We have 9 crystals of space group P4_2/mnm. We want one with a Grüneisen parameter of 0.774, give or take 0.020. Each candidate is calculated separately with PBEsol in VASP 6.6.1. We start from what earlier calculations give us. That is the bulk modulus of every candidate, listed below.

```
candidate  bulk modulus (GPa)
GaN                     175.7
Ge                       57.5
AlAs                     65.8
BeO                     204.4
AlN                     190.3
CdO                      91.5
InP                      61.1
MgO                     113.8
GaP                      77.8
```

Earlier results for crystals of space group P4_2/mnm show a trend. Those with a higher bulk modulus mostly have a larger Grüneisen parameter. We use this to guide the choice.

The search begins with AlAs. Its Grüneisen parameter is 0.386.

The value is below the target. Next comes a crystal with a higher bulk modulus: GaN, at 175.7 GPa. Its result is 0.782.

This meets 0.774 within the tolerance. So the search has found its crystal.